The task is to find the strain along [001] under uniaxial stress at which Si3SnO8 (Cmmm) has a mean nearest-neighbour distance of 1.809 Å, to within 0.001 Å. The answer is sought through PET-OMat-S calculations in UPET 0.3.1. Only the settings -2.4, -1.6, -0.8 and 0 % may be used for the runs.

The search begins at 0 %, which gives 1.820 Å.

The last value was too high, and stretching a crystal usually moves its atoms apart. Accordingly, -0.8 % is tried next and yields 1.815 Å.

Drawing a straight line through the two latest results gives roughly -1.76 %. The run is made at -1.6 %, the nearest available, and returns 1.809 Å.

The result meets the target within the tolerance, and the search stops here, after three runs.